At which biaxial strain in the (0001) plane does the band gap of SiC (P6_3mc) come to 2.86 eV, within 0.02 eV? We settle this by calculations with G0W0@PBE in VASP. These calculations start from structures previously relaxed with PBE. Calculations are available only at the following settings: 0, +1.2, +2.4 and +3.6 %.

The search opens with a run at +1.2 %, which gives 3.04 eV.

The value is above the target, but a single run does not show the direction, so we try +2.4 % next and obtain 2.87 eV.

This is close enough to 2.86 eV to end the search, which took two runs in total.